Locating the pressure at which Al2O3 (R-3c) attains a required maximum zone-centre phonon frequency without LO shift

This section describes a search for the pressure at which the calculated maximum zone-centre phonon frequency without LO shift of Al2O3 (R-3c) equals 745.75 cm⁻¹ within 2.00 cm⁻¹. All runs used PBEsol as implemented in Quantum ESPRESSO. Runs are available at 0, 2, 4 and 8 GPa and at no other settings.

Starting at 0 GPa, we obtain 735.69 cm⁻¹.

Since the first run was made at an extreme setting and the value obtained was too low, the remaining settings all lie on one side. Of these, 4 GPa is the next, and it gives 754.40 cm⁻¹.

The last two values, joined by a straight line, point to about 2.2 GPa. Since 2 GPa is the closest available setting, it was used next and gives 744.80 cm⁻¹.

As this falls within the tolerance, the search stops, having taken three runs in total.